The search looks among 10 crystals that contain germanium for one with a transverse speed of sound of 0.913 km/s, within 0.080 km/s. Each candidate is calculated in turn with SevenNet-l3i5 in SevenNet. Earlier calculations provide the mean nearest-neighbour distance of all candidates. They are collected in the table below.

```json
[
  {"candidate": "Al2CdGeO6 (R3)", "mean nearest-neighbour distance (Å)": 1.9198},
  {"candidate": "Ta2GeC (P3m1)", "mean nearest-neighbour distance (Å)": 2.1813},
  {"candidate": "GeCO4 (Cc)", "mean nearest-neighbour distance (Å)": 1.4557},
  {"candidate": "Pt2SiGe3 (Pn-3m)", "mean nearest-neighbour distance (Å)": 2.5791},
  {"candidate": "In2SiGeO7 (Cm)", "mean nearest-neighbour distance (Å)": 1.7738},
  {"candidate": "PbGeO3 (R3c)", "mean nearest-neighbour distance (Å)": 2.0767},
  {"candidate": "HfGe2SnO8 (P2)", "mean nearest-neighbour distance (Å)": 1.9418},
  {"candidate": "Ni3RuSi3Ge (Pm)", "mean nearest-neighbour distance (Å)": 2.3409},
  {"candidate": "Ge7Sn3 (Imm2)", "mean nearest-neighbour distance (Å)": 2.5467},
  {"candidate": "Ti2GeO6 (C2)", "mean nearest-neighbour distance (Å)": 1.7837}
]
```

In crystals that contain germanium, the mean nearest-neighbour distance and the transverse speed of sound mostly move in opposite directions, as earlier results show. Those with a larger mean nearest-neighbour distance thus tend to have a lower transverse speed of sound. This guided the search.

The search starts with Ni3RuSi3Ge. The result is 2.729 km/s. This exceeds the target. Pt2SiGe3 is chosen next, since its mean nearest-neighbour distance of 2.5791 Å is larger. The result is 0.922 km/s. This is the crystal that was looked for. No further crystals were checked.